The task is to find, among 14 crystals that contain calcium, one whose density is 5.032 g/cm³, within 0.100 g/cm³. Candidates are calculated one after another with PBE in SIESTA. The mean atomic masses of all candidates are available beforehand and listed here:

\begin{tabular}{lrr}
\hline
candidate & structure & mean atomic mass (u) \\
\hline
Sr2Ca2Bi2O & Imm2 & 98.48 \\
CaLa4ZnSe8 & I-4 & 92.35 \\
CaMn2AsP & P3m1 & 51.17 \\
Ca4MgGe4Pb3 & P-43m & 91.39 \\
Na3CaBiSe4 & P-43m & 70.43 \\
Ca3MgO4 & Pm-3m & 26.07 \\
CaMgHf2P4 & P4/mmm & 68.16 \\
CaLa2Cu2O6 & I4/mmm & 49.18 \\
BaCaZr2O6 & P4/mmm & 45.59 \\
Ca2Sn & Pnma & 66.29 \\
Ca2SiCO6 & R32 & 21.62 \\
Ca2ScTaO6 & Pmm2 & 40.21 \\
CaSc2CO2 & I4/mmm & 29.00 \\
CaBr2 & fluorite & 66.63 \\
\hline
\end{tabular}

Earlier results for crystals that contain calcium show that those with a higher mean atomic mass mostly have a higher density. We use this to guide the choice.

For CaLa2Cu2O6, the first crystal calculated, the density is 6.219 g/cm³. The value is above the target. A lower mean atomic mass is therefore sought, and Ca2SiCO6 (21.62 u) is calculated next, giving 2.664 g/cm³. The linear estimate from the last two results points to a mean atomic mass near 39.98 u. The nearest remaining crystal is Ca2ScTaO6 (40.21 u), which gives 4.985 g/cm³. The value is within the tolerance, so the search ends with this crystal after three runs.